To settle which share of Ti replaced by Sn yields a lattice parameter c of 9.6027 Å for TiO2 (I4_1/amd), within 0.0300 Å, a series of PBE0 calculations was run in the unnamed code. Because runs can only be performed at 0, 25, 50, 75 and 100 %, the question comes down to choosing among these settings.

Starting at 25 %, the calculation returns 9.9117 Å. Since the value is too high and the direction is not yet known, a second run is made at 0 %. It yields 9.5841 Å. This result is close enough to the target of 9.6027 Å, and the search stops. An interpolation between the runs puts the point of exactly 9.6027 Å at roughly 1.4 %.